Among 11 crystals that contain fluorine, one with a refractive index of 1.604 (tolerance 0.010) is sought. Each candidate is calculated separately, PBE in VASP 6.6.1. Earlier calculations give the minimum direct gap of each candidate:

| candidate | minimum direct gap (eV) |
|---|---|
| LiAgF2 (P6_3/mmc) | 2.02 |
| Ag2SiF6 (Fm-3m) | 2.68 |
| Cs2GaAgF6 (Fm-3m) | 2.66 |
| RbF (CsCl type) | 5.89 |
| RbMgF3 (cubic perovskite) | 7.13 |
| RbF (zinc blende) | 4.94 |
| MgSc4ZnN4F4 (F-43m) | 1.91 |
| BaCdF4 (P4/mmm) | 3.96 |
| CsSrF3 (cubic perovskite) | 6.22 |
| NaScF4 (R-3m) | 6.12 |
| RbBF4 (P4/mbm) | 6.01 |

Among crystals that contain fluorine, a larger minimum direct gap has mostly gone with a lower refractive index in earlier results. The search uses this to pick candidates.

Run 1, NaScF4: 1.541.

Too low, so a crystal with a smaller minimum direct gap is next: RbF (CsCl type) (minimum direct gap 5.89 eV). It gives 1.506.

RbF (CsCl type) does not follow the trend in minimum direct gap and moves away from the target. Proceeding with the remaining candidates. To bring the value up, RbF (zinc blende) is chosen for its smaller minimum direct gap (4.94 eV). Result: 1.341.

RbF (zinc blende) went the wrong way despite its minimum direct gap, so the minimum direct gap alone does not decide. Continuing. To bring the value up, Ag2SiF6 is chosen for its smaller minimum direct gap (2.68 eV). Result: 1.592.

A straight line through the last two results puts the target at a minimum direct gap of about 2.57 eV. Nearest remaining: Cs2GaAgF6 (2.66 eV), which gives 1.607.

This crystal meets the target within the tolerance. The search stops here.